**Target volume per atom of CO2 (P6_222): determination of the required pressure**

At which pressure does the volume per atom of CO2 (P6_222) come to 7.698 Å³, within 0.020 Å³? This is answered by PBEsol calculations carried out in the unnamed code. Only 0, 3, 6, 9 and 12 GPa are supported as settings for new runs.

The first run, at 0 GPa, gives 8.055 Å³.

It is known that pressure lowers the volume per atom. With the current value too high, 6 GPa was therefore chosen next, and 7.873 Å³ was obtained.

A straight line through the last two runs reaches the target at about 11.8 GPa. The nearest available setting is 12 GPa, which gives 7.708 Å³.

The target of 7.698 Å³ is thus met within the tolerance, and the search is concluded after three runs.